## Search over pressure for a target lattice parameter a of Co3Ni4Pd8Pt (R3m)

The aim is a lattice parameter a of 2.615 Å for Co3Ni4Pd8Pt (R3m), within 0.003 Å, and the pressure needed for it is determined by calculation (EAM, LAMMPS). Only the settings 0, 4, 8 and 16 GPa are available for the runs.

A first run was made at 0 GPa, giving 2.679 Å. The value obtained so far is too high. Since pressure usually shortens the lattice parameters, the next run is made with 8 GPa, which gives 2.643 Å. According to a straight line through the last two points, the target lies at about 14.2 GPa. A run at the nearest setting, 16 GPa, yielded 2.614 Å. At 16 GPa, a value of 2.614 Å was found, which meets the target of 2.615 Å. The search took three runs.